The aim was to find the biaxial strain in the (001) plane for which In4BP5 (Cm) has a volume per atom of 22.10 Å³, to a tolerance of 0.06 Å³. Calculations were carried out with r2SCAN in VASP 6.6.1. Runs are available at -2, -1, 0, +1 and +2 % and at no other settings.

The first run was performed at −2 % and gave 21.82 Å³. The value obtained so far was too low. Since stretching a crystal usually gives it more volume, the next run used 0 %, which gave 22.37 Å³. The last two results, joined by a straight line, point to about −1.0 %. A calculation at the nearest available setting, −1 %, gave 22.10 Å³. The result is within the tolerance, and no further runs were needed. In total the search took three runs.